### Finding the biaxial strain in the (0001) plane that gives LaCrGe3 (P6_3/mmc) a target mean nearest-neighbour distance

The target is a mean nearest-neighbour distance of 2.545 Å for LaCrGe3 (P6_3/mmc), with a tolerance of 0.002 Å. We vary the biaxial strain in the (0001) plane and compute each setting with PBEsol in GPAW 26.7.0. Runs are possible only at -3, -2, -1 and 0 %, and the search therefore stays within this set.

At -1 %, the first calculation yields 2.578 Å.

So far the value is too high. We know that stretching a crystal usually moves its atoms apart. The next run therefore uses -3 % and returns 2.546 Å.

The result meets the target of 2.545 Å within the tolerance, so the search stops here.